The question addressed here is what pressure gives Li2TaSbO6 (R3) a lattice parameter a of 5.11 Å, to within 0.01 Å. Each step is a calculation with vdW-DF-cx, carried out in SIESTA. The available settings are limited to 0, 3, 6, 9 and 12 GPa.

A first calculation at 0 GPa returns 5.20 Å.
It is known that pressure usually shortens the lattice parameters. As the value at this point was too high, 6 GPa was chosen next and returned 5.11 Å.
The result falls within the tolerance, which completes the search.